The aim was to find the share of In replaced by Ga at which the mean nearest-neighbour distance of InSb (zinc blende) reached 2.7041 Å, within 0.0050 Å. Each run was a revTPSS calculation in VASP. The calculations could be set up only at the following settings: 0, 25, 50, 75 and 100 %.

At 25 %, the first result was 2.7403 Å. The value was above the target. With only one run the direction was unknown, so a second run followed at 50 %, giving 2.7154 Å. Continuing the same way, the next run was made at 75 %, giving 2.6880 Å. The search ended without a match. Settings 50 % and 75 % are neighbours, and their results bracketed 2.7041 Å, yet both fell outside the tolerance. 50 % came closest at 2.7154 Å, and linear interpolation placed the target near 60 %.